Target: a minimum direct gap of 1.7 eV ± 0.1 eV for AlSb (zinc blende), by adjusting the pressure. Calculations: PBEsol, VASP 6.6.1. The calculations can be run at 0, 2, 4 and 6 GPa and at no other settings.

At 4 GPa, the calculation gives 2.0 eV. Too high, but one run alone gives no direction. A second run at 2 GPa gives 1.7 eV. The result lies within the tolerance, and the search ends after two runs.